Finding the pressure that gives KLaHfTiO6 (F-43m) a desired density

The question here is at which pressure the density of KLaHfTiO6 (F-43m) reaches 6.83 g/cm³, within 0.01 g/cm³. Calculations with PBEsol in VASP are used to answer it. Calculations are available only at the following settings: 0, 2, 4, 6 and 8 GPa.

The search opens with a run at 0 GPa, which gives 6.57 g/cm³. With the result too low, we can rely on a simple physical fact: pressure raises the density. The setting that this suggests next is 4 GPa, and it gives 6.71 g/cm³.

The last two runs, joined by a straight line, suggest about 7.4 GPa. We therefore try 8 GPa, the nearest available setting, which gives 6.83 g/cm³. That is close enough to the target of 6.83 g/cm³, and the search stops.